At which strain along [001] under uniaxial stress does the mean nearest-neighbour distance of RuOsAs4 (P2/m) reach 2.4532 Å, within 0.0020 Å? We answer this with calculations using PBE in GPAW 26.7.0. Only the settings -1.5, -0.75, 0, +0.75 and +1.5 % can be used for the runs, so we have to pick from this list.

The calculation at +0.75 % comes first and gives 2.4767 Å.

The current result is too high. We can use what we know, namely that stretching a crystal usually moves its atoms apart, to pick -0.75 % as the next setting. It gives 2.4539 Å.

This falls within the tolerance, so the search is finished.